**The strain normal to the plane of NiCu5 (C2/m) as a function of biaxial strain in the (001) plane**

Calculations with LDA in VASP serve to find the biaxial strain in the (001) plane that brings the strain normal to the plane of NiCu5 (C2/m) to −0.6 %, to within 0.2 %. Calculations are available only at -2, -1, +1 and +2 %, so the answer must be chosen from these settings.

At +2 %, the starting point, the result is −1.5 %. The value so far is too low. Since a crystal that is stretched in a plane usually gets thinner across it, the next run uses −1 %, which gives 0.8 %. A straight line through the last two runs reaches the target near +0.8 %. The nearest available setting, +1 %, gives −0.7 %. With this result inside the tolerance, the search stops.